To establish the pressure that gives AlCu2Ir (R3m) a volume per atom of 12.35 Å³, within 0.02 Å³, a series of PBEsol calculations is run in VASP. Calculations are available only at 0, 2.5, 5 and 7.5 GPa.

A first calculation at 0 GPa yields 12.66 Å³. Because pressure lowers the volume per atom, a value that is too high points to 2.5 GPa as the next setting. This run gives 12.51 Å³.

A straight line through the last two runs reaches the target at about 5.2 GPa. The nearest available setting lies at 5 GPa, where the result is 12.36 Å³. The value is thus close enough to the target of 12.35 Å³, and the search concludes.